At which share of Hg replaced by Zn does Mg2Hg2Te3Se (Pmm2) attain a lattice parameter b of 9.01 Å within 0.02 Å? I address this question with PBE in VASP 6.6.1. Only the settings 0, 25, 50, 75 and 100 % could be computed, so the answer has to be chosen from among them.

At 0 %, the first calculation yields 9.20 Å.

I began at an extreme of the setting range and obtained a value above the target. That left settings on one side only, and I continued with 25 %, which yielded 9.10 Å.

Following a straight line through the last two runs, the target should lie near 48 %. The nearest available setting, 50 %, gives 9.00 Å.

This is close enough to 9.01 Å to meet the tolerance, and I stopped there.